We want a volume per atom of 21.807 Å³ for Al4AsP3 (P-4m2), within 0.020 Å³. The setting to change is the biaxial strain in the (001) plane. All runs are PBE calculations in VASP. Only a fixed set of settings can be used. These are 0, +0.75, +1.5 and +2.25 %.

At 0 %, the first run gives 21.495 Å³.

With the value too low, and knowing that stretching a crystal usually gives it more volume, we choose +0.75 %. This run gives 21.658 Å³.

A straight line through the last two runs reaches the target at about +1.44 %. The nearest available setting is +1.5 %. It gives 21.817 Å³.

The result lies within the tolerance of the target value. We stop.